Finding the right share of Ta replaced by Nb for the lattice parameter c of Ta2O5 (Cm)

To find the share of Ta replaced by Nb at which Ta2O5 (Cm) has a lattice parameter c of 7.2690 Å (within 0.0040 Å), I did a series of MACE-MPA-0 runs with MACE. The set-up only allows runs at 0, 33.3, 66.7, 83.3 and 100 %, so I can't check any intermediate values.

A first calculation at 66.7 % came out at 7.2518 Å. Too low, then, though from one point there's no telling which way to go. I therefore did a second run at 33.3 %, which came out at 7.2118 Å. Going by a straight line through the two most recent runs, the target should lie near 81 %. I used the nearest available setting, 83.3 %, which gave 7.2711 Å. That falls within the tolerance, so no further runs were needed.

All the runs are set out below in chronological order.

| share replaced (%) | c (Å) |
|---|---|
| 66.7 | 7.2518 |
| 33.3 | 7.2118 |
| 83.3 | 7.2711 |